This entry records a search for the biaxial strain in the (001) plane at which MgW (Cmmm) attains a mean nearest-neighbour distance of 2.65 Å to within 0.01 Å, using PET-OMAD-S in UPET 0.3.1. For this question the available runs cover -1.5, -0.75, 0, +0.75 and +1.5 % only.

At 0 %, the starting point, the calculation yields 2.69 Å. So far the result is too high. It is known that stretching a crystal usually moves its atoms apart, so -1.5 % is the natural next step, and it gives 2.65 Å. With this the result falls inside the tolerance, so no further runs are needed.